## Searching crystals that contain magnesium for a crystal with a given band gap

We search 13 crystals that contain magnesium for one with a band gap of 0.622 eV, within 0.080 eV, and calculate the band gap with vdW-DF-C09 in SIESTA for one candidate at a time. The following table collects the formation energy of the candidates from earlier calculations.

| candidate | structure | formation energy (eV/atom) |
|---|---|---|
| MgZnCd2Te4 | Cm | -0.41 |
| MgIn2SiO6 | P-6m2 | -2.10 |
| MgSiN2 | P3m1 | -1.13 |
| Mg2Zn2CdSe5 | Imm2 | -0.85 |
| Mg3TeSe2 | I-4m2 | -1.12 |
| MgZn3Ge2O8 | R-3m | -1.90 |
| Mg5Te4S | I4/mmm | -1.01 |
| MgSnN2 | P3m1 | -0.52 |
| Mg3P2 | P-3m1 | -0.66 |
| La2Mg3Cd5 | Amm2 | -0.16 |
| Mg3VO4 | Pm-3m | -2.68 |
| Sr2MgWO6 | I4/m | -3.12 |
| Li2Mg | I4/mmm | -0.04 |

The search relies on earlier results for crystals that contain magnesium, in which a higher formation energy mostly comes with a smaller band gap. The first candidate is MgIn2SiO6, and its band gap comes out at 0.190 eV. We are below the target and move to a lower formation energy: Mg3VO4, at -2.68 eV/atom, yields 0.615 eV. This crystal meets the criterion, and the search closes.